Calculations with r2SCAN in VASP 6.6.1, done one candidate at a time, are used to find which of 13 crystals of space group R3m that contain arsenic has a volume per atom of 28.71 Å³ within 0.50 Å³.

Known values of mean atomic mass for all candidates are listed below.

```
candidate	mean atomic mass (u)
Al2In5As5P2	76.0
In2B2AsP3	52.4
Ga2In2As3N	76.0
Al7As5P2	44.7
Al2In3AsN4	52.9
Ga5Sb2As2P	77.3
Al2In3Sb2As3	86.7
Al5SbAs2P2	46.8
B5SbAsP3	34.4
AlGaIn3As5	81.6
AlSbAsP	63.7
ZrHf2AsC	107.0
Al2In5Sb2As5	89.0
```

Earlier results for crystals of space group R3m that contain arsenic show that those with a higher mean atomic mass mostly have a larger volume per atom. This guides the choice among the candidates.

For Ga5Sb2As2P, the first candidate, the calculation gives 24.63 Å³.

With the result too low, Al2In5Sb2As5 is chosen for its higher mean atomic mass of 89.0 u. It returns 28.69 Å³.

That value meets the target of 28.71 Å³, so this crystal is the one looked for.